We sought the biaxial strain in the (001) plane at which the mean nearest-neighbour distance of Mg3ZnSeS3 (Pmm2) reaches 2.414 Å to within 0.001 Å, using PET-MAD-S 1.6 calculations in UPET. Runs are available at -3, -2, -1 and 0 % and at no other settings.

The search started at 0 %, where the value obtained was 2.418 Å. The value obtained so far was too high. Since stretching a crystal usually moves its atoms apart, the next run used −2 %, which gave 2.409 Å.

From a linear estimate through the last two runs, the target should be reached at roughly −0.9 %. At −1 %, the closest accessible setting, the value was 2.414 Å. With this value inside the tolerance, the search was concluded.